We searched 10 crystals of space group I4_1/amd for one with a band gap of 5.2 eV (within 0.2 eV). Candidates were calculated one after another with r2SCAN in VASP 6.6.1.

From earlier calculations we had the following values of mean nearest-neighbour distance for the candidates.

```
candidate  mean nearest-neighbour distance (Å)
TaO2                                     2.008
MgHfN2                                   2.190
MgCrO4                                   1.724
LiSbS2                                   2.706
Ge                                       2.649
HfO2                                     2.051
PrMg2                                    3.290
Si2Ge                                    2.373
LiTlO2                                   2.257
ScPO4                                    1.639
```

Earlier results had shown that, for crystals of space group I4_1/amd, the mean nearest-neighbour distance and band gap mostly move in opposite directions, a larger mean nearest-neighbour distance going with a smaller band gap. This informed the choice.

First calculated was LiSbS2, with a band gap of 0.0 eV.

The result fell short of the target, so we went to MgCrO4, whose mean nearest-neighbour distance of 1.724 Å is smaller. It gave 2.1 eV.

Too low. The next candidate, ScPO4, had a smaller mean nearest-neighbour distance of 1.639 Å and came out at 5.2 eV.

It was within the tolerance, so this crystal was the one sought and the search stopped.